Among 16 crystals of space group Cm, the crystal with a Young's modulus of 113.9 GPa, within 9.0 GPa, was searched for by calculating candidates individually with PET-OMat-S in UPET.

The table below gives the volume per atom of every candidate as known from previous calculations.

```
candidate     volume per atom (Å³)
Al3In3Sb4P2                 29.650
TaAl2SbO8                   12.125
Ti4Ni2WMoSi8                14.312
TaNbAl4Ni2                  14.783
Cd6SeS5                     26.768
Al3Ga3AsN5                  12.762
Nb3CrC2                     13.264
GaInS3                      25.252
Y2Sc3AlN6                   12.287
ZrHf2Ti2N5                  11.047
TaNb5CN2                    13.913
Fe2NiPdB2                    9.798
AlGa2SbAs2                  25.690
YScGaN3                     12.311
Al6PN5                      12.013
Ga8SbP7                     21.877
```

The selection relied on a trend seen in earlier results for crystals of space group Cm, in which a larger volume per atom usually accompanies a lower Young's modulus. We began with AlGa2SbAs2, for which the Young's modulus was calculated to be 87.0 GPa. With the result below the target, the search moved to GaInS3, whose volume per atom is smaller at 25.252 Å³, and obtained 32.2 GPa. Contrary to the rule of thumb, the value for GaInS3 lies further from the target, so the volume per atom is not all that matters. The search was continued. To raise the value, a candidate with a smaller volume per atom was selected. Ga8SbP7, with 21.877 Å³, gave 108.3 GPa. This crystal thus satisfies the target of 113.9 GPa and concludes the search.